**Finding the right biaxial strain in the (0001) plane for a chosen minimum direct gap in Ba2TlPCl2 (P-6m2)**

At which biaxial strain in the (0001) plane does the minimum direct gap of Ba2TlPCl2 (P-6m2) reach 0.80 eV, to within 0.01 eV? Calculations with r2SCAN in GPAW 26.7.0 can answer that. Runs are possible at 0, +1.5, +3 and +4.5 %, and at no other settings.

The search opens at +4.5 %, with a result of 0.54 eV.
A shortfall at the very edge of the range tells us where not to look. The search therefore continues on the one remaining side with +1.5 %, which returns 0.71 eV.
By a linear estimate from the last two runs, the target lies near -0.1 %. The run at 0 %, the nearest setting available, gives 0.80 eV.
Close enough: the search is complete.